We look among 16 crystals that contain tin for one with a formation energy of −1.67 eV/atom, within 0.10 eV/atom. Each candidate is calculated separately with optB88-vdW in SIESTA 5.4.2. Before starting, it helps to collect what earlier calculations tell us about the volume per atom of each candidate:

| candidate | volume per atom (Å³) |
|---|---|
| ZrSnTe2S2 (P-6m2) | 27.20 |
| Mg2Sn (antifluorite) | 26.28 |
| ZrHf2SnO8 (Cm) | 14.41 |
| HfSnO4 (C2/m) | 14.42 |
| In3Ni3Sn2 (Pmm2) | 20.77 |
| SrSnO3 (cubic perovskite) | 14.02 |
| SnPbO3 (Amm2) | 14.51 |
| Sn2SeS (R-3m) | 27.22 |
| TiSiSn2O8 (C2/m) | 11.01 |
| MoSnS4 (P-6m2) | 20.52 |
| Si3Sn (Fmm2) | 25.82 |
| SiSnP2 (I-42d) | 22.68 |
| ZnSnSe2 (Imma) | 27.76 |
| SnPbCl6 (Pmma) | 29.67 |
| Sn4Se3S5 (Pm) | 25.08 |
| Ag2Pd3Sn (C2/m) | 17.13 |

Among crystals that contain tin, a larger volume per atom has so far mostly gone with a higher formation energy. This guides the choice of the next candidate. We start with ZrHf2SnO8 and obtain −3.28 eV/atom. The result is below target, so Sn4Se3S5, with a larger volume per atom of 25.08 Å³, is next. It gives −0.49 eV/atom. Drawing a straight line through the last two results, we expect the target at a volume per atom of roughly 20.57 Å³. We take MoSnS4 (20.52 Å³) and obtain −0.68 eV/atom. That is too high, so the next candidate has a smaller volume per atom: SnPbO3, with 14.51 Å³. It gives −1.63 eV/atom. So this is the crystal we were looking for.